Finding the pressure at which GaInN2 (P4/mmm) reaches a wanted volume per atom

We look for the pressure at which GaInN2 (P4/mmm) has a volume per atom of 10.483 Å³ (to within 0.050 Å³), using TPSS in VASP 6.6.1. Runs can be performed at 0, 5, 10 and 20 GPa, but not at any intermediate setting.

Starting at 10 GPa, we obtain 10.918 Å³. Because pressure lowers the volume per atom, a value that is too high points toward 20 GPa. That run gives 10.495 Å³. The run at 20 GPa gives 10.495 Å³ and meets the target, so the search ends after two runs.